For YScV2O8 (I-4), the biaxial strain in the (001) plane is varied until the calculated mean nearest-neighbour distance equals 1.810 Å within 0.001 Å. All runs use PET-MAD-S 1.6 in UPET 0.3.1. Only the following settings can be evaluated: -1.5, -0.75, 0, +0.75 and +1.5 %.

A first calculation at −1.5 % yields 1.805 Å. With the result too low, the next setting is chosen on the side indicated by physics: stretching a crystal usually moves its atoms apart. The run at −0.75 % returns 1.811 Å.

The search ends at −0.75 %, where the value is 1.811 Å, within the tolerance of the target. An interpolation between the runs places the exact value of 1.810 Å at approximately −0.875 %.